For MgCu4Sn (F-43m), the task is to find the strain along [110] under uniaxial stress at which the uniaxial stress comes to -3.07 GPa, give or take 0.30 GPa. The runs were done with PET-OMat-S in UPET 0.3.1. Since the calculations can only be done at -2, -1, +1 and +2 %, the question really comes down to which of these settings gets closest.

Starting at -1 %, the value is -1.43 GPa. The current result is too high, and more stretching needs more tensile stress. Putting those two together, the next setting to try was -2 %. It gave -3.01 GPa. Since this is within the tolerance, the search is finished, with two runs in total.